## Selecting among point defects in crystals that contain aluminium by substitution energy

Target: a substitution energy of 3.730 eV, within 0.300 eV. Candidates: 16 point defects in crystals that contain aluminium. Method: r2SCAN in VASP 6.6.1, one crystal per run. The table below lists the change in volume per atom of each candidate, taken from earlier calculations.

```
candidate  crystal structure                      defect  change in volume (%)
LaAl2Ge2               P-3m1  Cd-doped, cell of 30 atoms                   1.1
AlIn2Sb3               I-4m2  Pb-doped, cell of 30 atoms                   2.6
TiAl2               I4_1/amd  Hg-doped, cell of 24 atoms                   1.4
AlB3Sb2P2               Cmm2  Se-doped, cell of 32 atoms                   2.2
TiNbAl5Cu             P4/mmm  Ta-doped, cell of 32 atoms                   0.0
Al4CuIr                 I422  Zn-doped, cell of 24 atoms                   0.0
Al2SiO5                  P-1  Mg-doped, cell of 32 atoms                   1.8
AlNi7                  Fm-3m  Zn-doped, cell of 32 atoms                   0.0
ScAlO3                   R3c  Ge-doped, cell of 40 atoms                   2.7
AlPO4                 C222_1  Si-doped, cell of 24 atoms                   2.8
Al7As5P2                 R3m  Be-doped, cell of 42 atoms                  −1.1
Al4SbAs3               P-43m   P-doped, cell of 32 atoms                  −2.4
V2AlC               P6_3/mmc  Ga-doped, cell of 32 atoms                  −0.1
AlSb                    Pa-3  Cd-doped, cell of 32 atoms                   0.5
InAlSb2                  R3m  Cd-doped, cell of 28 atoms                   0.8
Al6P5N                  P31m   O-doped, cell of 36 atoms                  −2.1
```

We rely on a trend seen earlier for point defects in crystals that contain aluminium: where the change in volume per atom is larger, the substitution energy is mostly higher as well. This helps decide which candidate comes next. The first candidate is Cd-doped LaAl2Ge2, and its substitution energy comes out at 0.096 eV. Too low. We move to a crystal with a larger change in volume per atom, namely Ge-doped ScAlO3 (2.7 %), which gives 6.604 eV. The last two results, joined by a straight line, indicate a change in volume per atom of about 2.0 %. The next candidate is therefore Mg-doped Al2SiO5, whose change in volume per atom of 1.8 % is closest, and the calculation gives 3.707 eV. This crystal meets the target of 3.730 eV within the tolerance, so it is the one we were looking for, found after three runs.